We look for the isotropic strain at which ZnF2 (rutile) has a band gap of 3.59 eV, within 0.01 eV, and run PBE calculations in the unnamed plane-wave code to find it. A run is possible at -3, -2.4, -1.8, -1.2, -0.6 and 0 %, and at no setting in between or beyond.

At 0 %, the first calculation yields 3.52 eV. A value that is too low at the outermost setting leaves only one direction open. The search therefore tries -1.8 % next and obtains 3.57 eV. A straight line through the last two runs reaches the target at about -2.52 %. The nearest available setting is -2.4 %, which gives 3.59 eV. The result is close enough to the target, and no further run is needed.